Cd4SnTe2S3 (I4mm): finding the pressure that gives a chosen mean nearest-neighbour distance

We seek the pressure at which the mean nearest-neighbour distance of Cd4SnTe2S3 (I4mm) comes to 2.683 Å, within 0.001 Å. Each run is a calculation with PET-OMat-S in UPET 0.3.1. Calculations can be run only at the settings 0, 0.5, 1 and 1.5 GPa.

Starting at 0 GPa, we obtain 2.690 Å.

The value so far is too high. It is known that pressure usually brings the atoms closer together. The next setting is therefore 1 GPa, on the side this points to. It gives 2.685 Å.

The last two runs define a straight line. It meets the target at roughly 1.40 GPa, so the next run is at 1.5 GPa. The value is 2.682 Å.

The tolerance is satisfied. The search therefore ends.